The question was at which share of In replaced by Al the lattice parameter a of In3P2N (Pm) reaches 6.25 Å, within 0.03 Å. It was answered by calculations with PBEsol in SIESTA 5.4.2. Only 0, 33.3, 66.7, 83.3 and 100 % are available as settings for these runs.

The search was started at 83.3 %, where 6.37 Å was obtained. Too high a value was obtained, and one run does not show which way to go. A second run at 66.7 % gave 6.45 Å. This moved away from the target, and the next run was made on the other side, at 100 %. It gave 6.25 Å. This lies within the tolerance, and the search was stopped after three runs.